### Finding the strain along [001] under uniaxial stress that gives Ba3SrZr2O8 (Amm2) a target minimum direct gap

We look for the strain along [001] under uniaxial stress at which Ba3SrZr2O8 (Amm2) has a minimum direct gap of 3.13 eV, within 0.01 eV, using PBE calculations in CP2K 2026.2. Calculations are available only at the following settings: -1.5, 0, +1.5 and +3 %.

Starting at 0 %, the run gives 3.09 eV. This is too low, and one run does not show which way to go. A second run at +1.5 % gives 3.13 eV. This meets the target: at +1.5 % the value is 3.13 eV, after two runs.